We wanted to find the thickness of a film with (001) faces at which the ionisation energy of CO2 (P4_12_12) came to 9.439 eV, within 0.002 eV, and answered this with LDA calculations in Quantum ESPRESSO 7.5. We took the crystal structures as previously relaxed with PBE. Runs could be carried out only at 4.2, 8.5, 12.7 and 16.9 Å, so the search was restricted to these settings.

The search started with a run at 16.9 Å, which gave 9.452 eV. With the first run at the end of the available range and its result too high, every remaining candidate lay on one side. We took 8.5 Å next and obtained 9.438 eV. The value was within the tolerance of the target, which ended the search.